**Screening crystals of space group Amm2 for a target maximum zone-centre phonon frequency without LO shift**

Here we search among crystals. There are 11 crystals of space group Amm2 to choose from. We want a maximum zone-centre phonon frequency without LO shift of 737.3 cm⁻¹ (within 10.0 cm⁻¹). Each calculation uses MACE with MACE-MPA-0 and covers one candidate.

Below is the known mean atomic mass of each candidate.

| candidate | mean atomic mass (u) |
|---|---|
| Zr2VRu3Si3 | 68.98 |
| KYHf2S6 | 67.73 |
| W3MoC4 | 86.94 |
| Hf3NbN2 | 109.40 |
| Ba2TiPbO6 | 62.57 |
| NiPd5Si3 | 75.01 |
| Al2B2PN3 | 18.57 |
| SrCaRu2O6 | 42.58 |
| TaNb4N5 | 62.26 |
| Sr2NbSbO6 | 48.59 |
| Hf2Ga3Au3 | 144.63 |

We can use a trend seen in crystals of space group Amm2. Those with a higher mean atomic mass mostly have a lower maximum zone-centre phonon frequency without LO shift.

We start with Hf3NbN2. The result is 532.1 cm⁻¹.

Since the value is too low, a crystal with a lower mean atomic mass is chosen next. This is Zr2VRu3Si3, with 68.98 u, and it gives 405.4 cm⁻¹.

The result for Zr2VRu3Si3 moved away from the target. This goes against the rule of thumb. So the mean atomic mass is not all that counts. We carry on. To bring the value up, the next candidate has a lower mean atomic mass: Al2B2PN3 (18.57 u). The result is 742.3 cm⁻¹.

This crystal is the one we were looking for.